Candidates come from a set of 15 crystals that contain carbon, and PBEsol calculations in Quantum ESPRESSO give the density of each in turn until one reaches 11.76 g/cm³, within 0.30 g/cm³.

Below, each candidate appears with its known mean atomic mass.

| candidate | mean atomic mass (u) |
|---|---|
| Zr5HfC3N3 (Cm) | 59 |
| Mg3GaC (Pm-3m) | 31 |
| NaCNO (R3m) | 16 |
| Fe3NiC (Pm-3m) | 48 |
| TaNb3C4 (Pmmm) | 63 |
| Ge11C (P3m1) | 68 |
| Cs2LiIrC6N6 (Fm-3m) | 39 |
| ZrCO4 (I4_1/amd) | 28 |
| TiCrC2 (R-3m) | 31 |
| GePbC2 (P-4m2) | 76 |
| Si3Sn2C5 (R3m) | 38 |
| Ta4Nb3C7 (R3m) | 78 |
| Si4GeSnC2 (P3m1) | 41 |
| Ti2MoCN2 (I4/mmm) | 39 |
| TiMo3CN (Imm2) | 60 |

Earlier results for crystals that contain carbon show that those with a higher mean atomic mass mostly have a higher density. This guides the choice of the next candidate.

The search begins with Zr5HfC3N3. Its density comes out at 8.09 g/cm³. To bring the result up toward the target, we choose a higher mean atomic mass: Ta4Nb3C7 with 78 u, giving 11.76 g/cm³. This crystal is the one the search looks for, so the search ends here.